The share of Sb replaced by N at which AlSb (zinc blende) has a mean nearest-neighbour distance of 2.057 Å (tolerance 0.040 Å) is determined from a series of r2SCAN calculations with VASP. Calculations are available only at 0, 33.3, 66.7 and 100 %.

At 100 %, the calculation yields 1.891 Å. Run 1 was placed at a boundary setting and returned a value below the target. All remaining candidates lie on one side of it. The next run, at 66.7 %, returned 2.049 Å. The deviation from the target 2.057 Å is within the tolerance, so the search stops here.